We determine the biaxial strain in the (0001) plane for which the band gap of GaIn3AsP3 (R3m) comes to 1.01 eV, within 0.01 eV, by a sequence of calculations with LAK in VASP. Before these calculations, the structures were relaxed with PBEsol. At settings other than -2, -1, 0, +1 and +2 %, no runs could be done.

The calculation at 0 % serves as a starting point and gives 0.90 eV. Being too low, the result calls for a change of setting whose direction is not yet known. The run at -2 % gives 1.01 eV. Since this value satisfies the tolerance, the search terminates after two runs.